To find the biaxial strain in the (001) plane giving CaZr3Pb2O9 (P4mm) a minimum direct gap of 3.164 eV (tolerance 0.010 eV), a series of vdW-DF-cx calculations was run in VASP. All calculations used geometries relaxed beforehand with PBEsol. Permitted settings for the runs: -1.5, -1, -0.5 and 0 %.

Run 1 at -1.5 % gives 3.248 eV. Run 1 was made at an extreme setting. Its result exceeds the target, which leaves the settings on one side as the only candidates. -0.5 % follows and yields 3.190 eV. The linear estimate is -0.05 %. The next run is therefore at 0 %, and it gives 3.124 eV. No setting satisfies the tolerance. The neighbouring settings -0.5 % and 0 % bracket the target of 3.164 eV, and of these -0.5 % comes closest, with 3.190 eV. Interpolating linearly between them places 3.164 eV at about -0.30 %.